Sought is the strain along [001] under uniaxial stress at which NaTaO3 (cubic perovskite) has a minimum direct gap of 4.415 eV, within 0.003 eV. Calculations with HSE06 in VASP are used. The calculations were based on structures previously relaxed with PBE. Only -3, -1.5, 0, +1.5 and +3 % are supported as settings for new runs.

The first run, at 0 %, gives 4.399 eV. Too low. A second run at -1.5 % is needed to establish the direction and gives 4.415 eV. Since the target is reached within the tolerance, the search is complete.